The aim of this series is to determine at which pressure the band gap of BeSe (zinc blende) reaches 3.36 eV, within 0.03 eV. Calculations with PBE in GPAW are used to answer this. All calculations start from structures that had previously been relaxed with PBEsol. The runs are restricted to 0, 3, 6 and 12 GPa, and no other settings are available.

The initial run was made at 12 GPa and produced 3.17 eV.

The starting setting was the most extreme one available. Its value fell short of the target. Settings on the far side do not exist, so the search moved the other way. With 6 GPa, the value is 3.37 eV.

The tolerance is met, and the search is accordingly closed.

An interpolation between the runs indicates that a value of exactly 3.36 eV corresponds to roughly 6.30 GPa.